Selecting one of the crystals that contain cadmium by its elastic constant C13

The problem is to find which of 11 crystals that contain cadmium has an elastic constant C13 of 76.09 GPa, within 3.00 GPa. The elastic constant C13 is calculated with SevenNet-l3i5 in SevenNet, for one candidate at a time.

For each candidate, the formation energy has already been calculated. The table gives these values.

| candidate | formation energy (eV/atom) |
|---|---|
| Mg2ZnCdO4 (P4/mmm) | -1.82 |
| Zn3Cd2Te2S3 (R3m) | -0.55 |
| CdSnSeS (R3m) | -0.44 |
| CdSnSb2 (R3m) | -0.02 |
| Cd5Te2Se2S (R3m) | -0.55 |
| Sr2Cd5Cu5 (P-6m2) | -0.10 |
| YCd4PO4 (P4/mmm) | -1.25 |
| Al2Cd4AuIr (R3m) | -0.13 |
| ZnCdSn2O4 (P4/mmm) | -0.90 |
| CdPbSeS (R3m) | -0.52 |
| Zn2Cd2SeS3 (P3m1) | -0.67 |

Earlier results for crystals that contain cadmium show that those with a higher formation energy mostly have a lower elastic constant C13. This guides the choice of the next candidate.

The first calculation, for CdPbSeS, yields an elastic constant C13 of 32.04 GPa. As the result is too low, we proceed to YCd4PO4, whose formation energy of -1.25 eV/atom is lower. The calculation gives 58.67 GPa. From a linear estimate based on the last two results, the target should lie at a formation energy of about -1.73 eV/atom. The nearest candidate left is Mg2ZnCdO4 (-1.82 eV/atom), which gives 117.57 GPa. With these results in hand, the search ends without a match. Taken together with the rule that guided the search, the evidence places the wanted crystal's formation energy between -1.82 eV/atom and -1.25 eV/atom, yet none of the untried candidates falls in that interval. The closest value found was that of YCd4PO4, at 58.67 GPa.